This search concerns GaIn4As3P2 (R3m) and its volume per atom. The target is 26.50 Å³, with a tolerance of 0.02 Å³. The setting to vary is the biaxial strain in the (11-20) plane, and the runs use PBEsol in CP2K 2026.2. Runs can be carried out at -0.5, 0, +0.5 and +1 % and at no other settings.

A first calculation at +1 % yields 26.84 Å³. At this point the value is too high. The relevant fact is that stretching a crystal usually gives it more volume. This points to 0 % as the next setting. The run gives 26.51 Å³. That meets the target of 26.50 Å³. No further runs are needed.